For Zr3NbN4 (Cmmm), we search for the shear strain between [001] and [100] that brings the mean nearest-neighbour distance to 2.2176 Å, within 0.0050 Å. Each run uses PBE in CP2K. The available runs use 0, +2.25, +4.5 and +6.75 %, and nothing lies in between.

Starting at +6.75 %, we find 2.2035 Å. The search starts at the end of the available range, but the value there is too low. As a result, every remaining candidate lies on one side, and +2.25 % comes next. It yields 2.2558 Å.

A linear estimate gives about +5.5 %. Since +4.5 % is the nearest available setting, we run it and get 2.2296 Å. No available setting meets the target of 2.2176 Å. The neighbouring settings +4.5 % and +6.75 % bracket it, yet both miss the tolerance. Of the two, +4.5 % comes closest at 2.2296 Å, and a linear interpolation places the target near +5.5 %.